Finding the thickness of a film with (010) faces that gives InAgS2 (Pna2_1) the wanted minimum direct gap

The aim is to locate the thickness of a film with (010) faces for which InAgS2 (Pna2_1) has a minimum direct gap of 2.504 eV, accurate to 0.060 eV, and VASP calculations at the SCAN level serve this purpose. Before these calculations, all structures were relaxed using r2SCAN. Because runs can be performed only at 4.1, 8.2, 12.3 and 16.3 Å, the discussion that follows is confined to these settings.

At 8.2 Å, the initial calculation yields 1.605 eV. Being too low, the value calls for a second run to find the direction, and at 16.3 Å this yields 1.265 eV.

The last step went the wrong way, so the next run is made on the other side, at 4.1 Å, giving 2.529 eV. This lies within the tolerance, and the search ended there.